## Pressure required for a given band gap of Au2S (Pn-3m)

Calculations with PBEsol in VASP 6.6.1 were used to establish at which pressure the band gap of Au2S (Pn-3m) comes to 1.814 eV, with a tolerance of 0.020 eV. Calculations are available only at 0, 1.5, 3 and 6 GPa.

The first setting tested was 0 GPa, giving 1.940 eV. A value that was too high was obtained with the first run, which used an extreme setting. Settings on one side only are left to be tried. 3 GPa was run next and yielded 1.783 eV.

With the target between the values at 0 GPa and 3 GPa, an intermediate setting of 1.5 GPa was chosen. This yielded 1.859 eV. Between 1.5 GPa and 3 GPa, two adjacent settings, the target of 1.814 eV is crossed, but neither result is close enough to it. The nearest value is 1.783 eV, for 3 GPa. By linear interpolation, the target would be reached at about 2.4 GPa.